The task is to find the biaxial strain in the (001) plane that brings the strain normal to the plane of SnPbTeS (Pmm2) to −0.8 %. A deviation of up to 0.1 % is accepted. We use LDA in VASP 6.6.1. Only the settings -1, -0.5, +0.5 and +1 % are available for runs.

A first run at −1 % gives 0.9 %. A value that is too high calls for a change of setting. Since a crystal that is stretched in a plane usually gets thinner across it, the change went toward −0.5 %. This gave 0.4 %. A straight line through the last two runs reaches the target at about +0.70 %. The nearest available setting is +0.5 %. It gives −0.4 %. The last two runs define a straight line. It meets the target near +1.00 %. The nearest setting we can use is +1 %, which gives −0.8 %. This matches the target within the tolerance, so the search ends after four runs.